## Matching a wanted density among crystals that contain silicon

To find which of 14 crystals that contain silicon reaches a density of 7.537 g/cm³, to within 0.200 g/cm³, the candidates go through r2SCAN calculations in VASP one at a time.

The mean atomic masses of all candidates are known from the start:

```
candidate,structure,mean atomic mass (u)
Pd2SiGe,P4mm,78
Co4Si3Ge,R3,49
ZrTiV2Si4,Pmm2,44
HfWSi,I4mm,130
W2Mo2Si5Ge3,Pm,76
Si7Sn9,Cm,79
Si4GeSn3,P2,68
NbMoSi2Ge2,F222,65
ZrTaSi2,P4/mmm,82
Hf7NbSi8,Pmmm,98
LuYSi2O7,C2/c,39
Hf5TiSi4,P4/m,105
Si7C,Pmm2,26
ZrSi3GeSnN8,R3m,34
```

Earlier results for crystals that contain silicon show that those with a higher mean atomic mass mostly have a higher density. This guides the choice of the next candidate.

The search starts with Si7Sn9, whose density turns out to be 4.664 g/cm³.

The result is too low. Aiming higher, we pick a candidate with a higher mean atomic mass, namely Hf5TiSi4 with 105 u, and obtain 9.989 g/cm³.

The last two results, taken along a straight line, suggest a mean atomic mass of about 93 u. Among the remaining candidates, Hf7NbSi8 with 98 u lies closest. Its result is 9.400 g/cm³.

That is too high, so the next candidate should have a lower mean atomic mass: ZrTaSi2, at 82 u. It gives 7.520 g/cm³.

The value lies within the tolerance, which makes this crystal the answer to the search.